Aim: find the pressure at which Fe2NiRu (P4/mmm) has a net spin moment per atom of 1.50 μB, within 0.07 μB. The runs use PBE in GPAW. Worth bearing in mind that runs are limited to 0, 5, 10, 15 and 20 GPa.

At 0 GPa the calculation returns 1.70 μB. As the opening run used the end-most setting and the result was too high, the search can only go one way from here. 5 GPa gave 1.36 μB. Search ends without a match. The target of 1.50 μB falls between the results for 0 GPa and 5 GPa, adjacent settings, and both miss by more than the tolerance. Best available: 5 GPa, giving 1.36 μB. Linear interpolation puts the target at roughly 2.9 GPa.